So here's the problem: of 9 crystals of four elements, which one has a Fermi velocity of 5.543 ×10⁵ m/s, to within 0.200 ×10⁵ m/s? We'll compute the Fermi velocity one candidate at a time, with PBEsol+SOC in FLEUR MaX-R8.1. One thing to keep in mind: the structures were relaxed beforehand with a different method, PBEsol. For each candidate the mean atomic mass is already available, as listed below.

```json
[
  {"candidate": "LuYMgOs", "mean atomic mass (u)": 120},
  {"candidate": "LuYZnOs", "mean atomic mass (u)": 130},
  {"candidate": "LuYCuOs", "mean atomic mass (u)": 129},
  {"candidate": "LiCdPtSn", "mean atomic mass (u)": 108},
  {"candidate": "LiAgPtSn", "mean atomic mass (u)": 107},
  {"candidate": "LuYAuOs", "mean atomic mass (u)": 163},
  {"candidate": "LiMgPtSn", "mean atomic mass (u)": 86},
  {"candidate": "LuYAgOs", "mean atomic mass (u)": 140},
  {"candidate": "LiAlPtSn", "mean atomic mass (u)": 87}
]
```

We can lean on what is known for crystals of four elements. There, those with a higher mean atomic mass have mostly shown a lower Fermi velocity, and this guides the choice.

The first candidate is LiMgPtSn, which gives 9.297 ×10⁵ m/s. We're over the target, so the next candidate should have a higher mean atomic mass. LuYCuOs has 129 u, and it comes out at 5.362 ×10⁵ m/s. That is within the tolerance, so this crystal is the one we were looking for, found after two runs.